We look for the thickness of a film with (11-20) faces that brings the surface energy of HfSiC2 (R3m) to 1.86 J/m², within 0.02 J/m², using PET-MAD-S 1.6 calculations in UPET 0.3.1. We can compute the crystal only at 4.9, 6.6, 8.2 and 9.8 Å.

The first run, at 9.8 Å, gives 1.51 J/m². The search starts at an extreme setting, and the value there is too low. That leaves only one direction to go. Setting 6.6 Å comes next and yields 1.68 J/m². Still short of the target, we push on to 4.9 Å, which returns 1.86 J/m². That is within the tolerance, so the search stops here.